Search over biaxial strain in the (001) plane for the mean nearest-neighbour distance of BaSrRu2O6 (Imm2)

BaSrRu2O6 (Imm2), mean nearest-neighbour distance. Want 2.140 Å, within 0.001 Å. Will scan biaxial strain in the (001) plane. MACE-MPA-0 calculations in MACE. We can compute at 0, +0.8, +1.6 and +2.4 % and at no other settings.

First calculation at 0 % gives 2.135 Å.

The result is too low. From physics, stretching a crystal usually moves its atoms apart. So the search goes to +1.6 %. It gives 2.143 Å.

A line through the last two points hits the target near +1.00 %. Closest option is +0.8 %. Got 2.140 Å.

That is within the tolerance. We stop here.